The target is a density of 14.54 g/cm³ for WMo (Cmme), with a tolerance of 0.03 g/cm³. We vary the biaxial strain in the (100) plane and compute each setting with EAM in LAMMPS. We restrict the calculations to the settings 0, +1, +2 and +3 %, since the setup admits no others.

Starting at 0 %, we find 14.72 g/cm³. So far the value is too high. We know that stretching a crystal usually lowers its density. The next run therefore uses +2 % and returns 14.36 g/cm³.

A linear estimate from the last two runs places the target near +1.0 %. We run at +1 %, the closest setting available, and obtain 14.54 g/cm³. The value falls within the tolerance. We stop the search.